A target maximum zone-centre phonon frequency without LO shift among crystals that contain lanthanum

Which of 10 crystals that contain lanthanum has a maximum zone-centre phonon frequency without LO shift of 638 cm⁻¹, within 20 cm⁻¹? We calculate maximum zone-centre phonon frequency without LO shift for one candidate at a time, at the PBE level with the unnamed code.

For each candidate, the mean nearest-neighbour distance from earlier calculations is shown below.

| candidate | mean nearest-neighbour distance (Å) |
|---|---|
| LaNi2 (cubic Laves) | 2.76 |
| LaF3 (Pnma) | 2.47 |
| KLaNb2O6 (P4/mmm) | 2.18 |
| La2SbClF2 (P4mm) | 2.75 |
| La2TlCdAg4 (P4/mmm) | 3.14 |
| LaHf2CuO6 (P4/mmm) | 2.21 |
| La4InSnPb4 (P4/m) | 3.19 |
| LaAl3Au (I4mm) | 2.69 |
| LaCrO3 (Pnma) | 2.08 |
| La2AsClF2 (P4mm) | 2.70 |

For crystals that contain lanthanum, earlier results show that a larger mean nearest-neighbour distance mostly goes with a lower maximum zone-centre phonon frequency without LO shift. This trend guides the choice of the next candidate.

First in line is LaNi2, with a maximum zone-centre phonon frequency without LO shift of 209 cm⁻¹.

Next is KLaNb2O6, whose mean nearest-neighbour distance of 2.18 Å is smaller. Its result is 656 cm⁻¹.

This identifies the crystal sought, which concludes the search.